For Na6ZnSe4 (P6_3mc), we look for the share of Se replaced by S at which the formation energy comes to -0.993 eV/atom within 0.003 eV/atom. All runs use PBEsol and are done in Quantum ESPRESSO. Runs can be done at 0, 25, 50, 87.5 and 100 %, but not at any setting in between or beyond.

We start at 25 % and get -1.006 eV/atom.
That is too low, and one run does not show which way to go, so a second run is made at 87.5 %. It gives -1.048 eV/atom.
From a straight line through the two latest results, the target should be reached at about 6 %. Running at 0 %, the nearest option, gives -0.993 eV/atom.
That meets the target of -0.993 eV/atom. The search is complete after three runs.

The table below lists every run described above, in the order in which they were made.

<table>
<tr><th>share replaced (%)</th><th>formation energy (eV/atom)</th></tr>
<tr><td>25</td><td>-1.006</td></tr>
<tr><td>87.5</td><td>-1.048</td></tr>
<tr><td>0</td><td>-0.993</td></tr>
</table>